Which of 11 crystals that contain selenium has a density of states near the Fermi level of 0.74 states/eV per atom, within 0.03 states/eV per atom, is determined with rev-vdW-DF2 in Quantum ESPRESSO, the density of states near the Fermi level being calculated for one candidate at a time. Values of the mean nearest-neighbour distance, obtained in earlier calculations, are given for each candidate in the following table.

\begin{tabular}{lrr}
\hline
candidate & structure & mean nearest-neighbour distance (Å) \\
\hline
NiSe & zinc blende & 2.294 \\
CdSiSe2 & P-6m2 & 2.526 \\
Al2CuGeSe5 & P3m1 & 2.561 \\
ReSeS & P6\_3mc & 2.443 \\
Cu2SeBr2 & Pmmm & 2.367 \\
Hg2SeS & Amm2 & 2.695 \\
CrNi2Se4 & P-42m & 2.280 \\
Y2AlAuSe5 & P3m1 & 2.709 \\
Pt2Te2SeS & P3m1 & 2.595 \\
TaReSe2S2 & P3m1 & 2.475 \\
Hf2Te2SeS & P3m1 & 2.698 \\
\hline
\end{tabular}

For crystals that contain selenium, a larger mean nearest-neighbour distance has mostly been found together with a lower density of states near the Fermi level. The next candidate is chosen on this basis. For CrNi2Se4, taken first, the density of states near the Fermi level is found to be 1.09 states/eV per atom. The result exceeds the target, and a candidate with a larger mean nearest-neighbour distance is therefore chosen, namely ReSeS (2.443 Å). It yields 0.75 states/eV per atom. This crystal is therefore the one sought, and the search is ended.